For WMoN2 (Imm2), we search for the biaxial strain in the (010) plane that gives a strain normal to the plane of -0.96 % within 0.10 %, calculating each setting with r2SCAN in VASP. Keep in mind that calculations are available only at -1.6, -0.8, +0.8 and +1.6 %, so the answer has to be one of these settings.

The calculation at -0.8 % comes out at 0.50 %. So far the result is too high. Recall that a crystal that is stretched in a plane usually gets thinner across it. Following that, we try +0.8 % next and obtain -0.50 %. A straight line through the last two runs reaches the target at about +1.54 %. The nearest available setting is +1.6 %, which gives -0.98 %. That is within the tolerance, which ends the search after three runs.

To close, the table shows all runs in the order in which they were made.

```
strain (%),normal strain (%)
-0.8,0.50
0.8,-0.50
1.6,-0.98
```